Selecting among films that contain zirconium by their minimum direct gap

The question here is which of 11 films that contain zirconium has a minimum direct gap of 0.842 eV to within 0.100 eV. We calculate the minimum direct gap candidate by candidate with PBEsol, using VASP. Earlier calculations give the mean nearest-neighbour distance for every candidate, as summarised in the following table.

```
candidate	crystal structure	film	mean nearest-neighbour distance (Å)
SrZrO3(001)	Pnma	5.8 Å	2.0822
ZrTiO4(100)	Pmma	7.8 Å	1.9223
ZrSiO4(110)	–	9 Å, O at the surface	1.7210
ZrGeO4(010)	Cmmm	6.7 Å	1.9101
Li2ZrN2(10-11)	P-3m1	7.5 Å	1.9397
BaLa2ZrO6(001)	P2_1/c	6.0 Å	2.1264
Zr2N2O(001)	Pnma	16.8 Å	2.1260
ZrHfSe4(100)	I-4m2	5.3 Å	2.5239
ZrO2(010)	P2_1/c	7.8 Å	2.0181
ZrS2(001)	P2_1/c	6.2 Å	2.4240
ZrTiS4(010)	P2_1/m	5.5 Å	2.3330
```

For films that contain zirconium, earlier results indicate that the minimum direct gap is mostly smaller where the mean nearest-neighbour distance is larger. We rely on this when choosing candidates. Calculating Li2ZrN2(10-11) first, we find a minimum direct gap of 1.310 eV. The result exceeds the target, which points to a larger mean nearest-neighbour distance. We therefore take ZrO2(010) (2.0181 Å) and obtain 2.143 eV. Contrary to the rule of thumb, ZrO2(010) takes us further from the target. The mean nearest-neighbour distance evidently does not decide everything, and the search goes on. Since the value is too high, the next candidate should have a larger mean nearest-neighbour distance. We chose ZrTiS4(010), with 2.3330 Å, and found 0.549 eV. Since the value is too low, the next candidate should have a smaller mean nearest-neighbour distance. We chose Zr2N2O(001), with 2.1260 Å, and found 0.865 eV. This is within the tolerance of the target value, so this crystal is the one we were looking for, found after four runs.